# Which pressure gives Si3N4 (Fd-3m) the volume per atom I want

The question here is which pressure gives Si3N4 (Fd-3m) a volume per atom of 8.47 Å³, within 0.01 Å³. I calculated it with RPBE in SIESTA. The only settings available for runs are 0, 1.5, 3, 4.5 and 6 GPa.

At 6 GPa the result is 8.38 Å³. The result so far is too low. Since pressure lowers the volume per atom, I moved to 4.5 GPa, which gives 8.43 Å³. From a linear estimate over the last two runs, the target should be near 3.3 GPa. The nearest setting I can use is 3 GPa: 8.47 Å³. This meets the target of 8.47 Å³ within the tolerance, and I stopped after three runs.